Matching a chosen bulk modulus within a set of crystals that contain zinc

Goal of this workflow: among 9 crystals that contain zinc, find one whose bulk modulus is within 3 GPa of 70 GPa. The candidates are calculated one at a time in MACE at the MACE-MPA-0+D3(BJ) level.

For reference, the candidates and their volumes per atom from earlier calculations are:

```
candidate     structure  volume per atom (Å³)
MgSc4ZnO8         F-43m                 12.00
MgZnCd2O4          P3m1                 14.21
Na2ZnSiO4        C222_1                 12.85
Mg2Zn3HgO6           C2                 12.84
Zn2Cd2GePbO8       Pmm2                 12.88
MgZnCdO3             Cm                 13.34
ZnCd3Cl8           C2/m                 23.95
MgZn2Sn3O6           Pm                 15.18
MgZn2CdO4           R3m                 13.10
```

For crystals that contain zinc, earlier calculations suggest that as volume per atom rises, bulk modulus tends to fall. The choice of the next candidate follows this trend. The first candidate is MgZnCd2O4, and its bulk modulus comes out at 102 GPa. Above target. Going to a larger volume per atom, we calculate MgZn2Sn3O6 (15.18 Å³) and get 68 GPa. This crystal meets the target within the tolerance. The search took two runs in total.